## Searching crystals of space group R-3m that contain molybdenum for a target density

Goal of this workflow: among 11 crystals of space group R-3m that contain molybdenum, find one whose density is within 0.3 g/cm³ of 12.5 g/cm³. The candidates are calculated one at a time in VASP at the r2SCAN level.

The table below lists the mean atomic mass of each candidate, which is already known.

```
candidate,mean atomic mass (u)
LiMoO2,33.7
Nb2Cr3Mo,73.0
LiMoSe2,65.2
LiMoS2,41.8
CuMo,79.7
TaW6Mo,172.5
WMo3,117.9
CoMoSi4,44.5
TaMoCN,75.7
TaMo3,117.2
NbMoSi2,61.3
```

Among crystals of space group R-3m that contain molybdenum, a higher mean atomic mass has mostly gone with a higher density in earlier results, and the search uses this to choose candidates.

The first candidate is CuMo, and its density comes out at 9.5 g/cm³.

Below target. Going to a higher mean atomic mass, we calculate WMo3 (117.9 u) and get 12.4 g/cm³.

That matches 12.5 g/cm³ within the tolerance, so this crystal is the one, found after two runs.